### Determination of the pressure at which GeBi2Te2Se2 (R-3m) attains a target lattice parameter a

For GeBi2Te2Se2 (R-3m), the pressure giving a lattice parameter a of 3.930 Å, with a tolerance of 0.010 Å, was searched for. The calculations were carried out at the LDA level using CP2K 2026.2. For this search, computations are limited to the settings 0, 2, 4 and 6 GPa.

The first run, at 4 GPa, gave 3.980 Å. So far the result is too high. It is known that pressure usually shortens the lattice parameters. Accordingly, 6 GPa is chosen as the next setting, and 3.927 Å is obtained. The tolerance is met, and the search is concluded with two runs in total.